We have 13 crystals of space group R3m. We want one with a maximum zone-centre phonon frequency without LO shift of 711 cm⁻¹, give or take 20 cm⁻¹. Each candidate is calculated in turn, using PET-OMat-S in UPET.

To guide the choice, we use the mean atomic mass. It is known for all candidates, as listed below.

| candidate | mean atomic mass (u) |
|---|---|
| ZnAl3C3 | 26 |
| MgPtAs2 | 92 |
| GaIn2As2P5 | 60 |
| VGa3O7 | 34 |
| Be2Cd3S5 | 52 |
| Mn2CoCuSb2 | 79 |
| Hg4SnTeSe4 | 136 |
| Co2Cu2Ag | 71 |
| Cd4SnTeSe4 | 101 |
| HfTiC | 79 |
| MgHgAsBr | 95 |
| Zn4SnTeSe4 | 82 |
| In2SbAs | 107 |

Among crystals of space group R3m, a higher mean atomic mass mostly goes with a lower maximum zone-centre phonon frequency without LO shift. This guides our choice.

We start with Co2Cu2Ag. The result is 256 cm⁻¹. Since the value is too low, a crystal with a lower mean atomic mass is chosen next. This is ZnAl3C3, with 26 u, and it gives 701 cm⁻¹. This crystal is the one we were looking for.